Goal: find the biaxial strain in the (0001) plane at which the volume per atom of Sr2Zn5Ag5 (P6mm) is 21.079 Å³, give or take 0.020 Å³. The calculations are done with PET-OMat-S in UPET. Runs can only be done at the following settings: 0, +0.5, +1 and +1.5 %.

Our first run is at 0 %, with a result of 20.828 Å³. Given that stretching a crystal usually gives it more volume, and with the last value too low, the search moves on to +1 %. That run gives 21.070 Å³. The target of 21.079 Å³ is met within the tolerance, and the search ends here.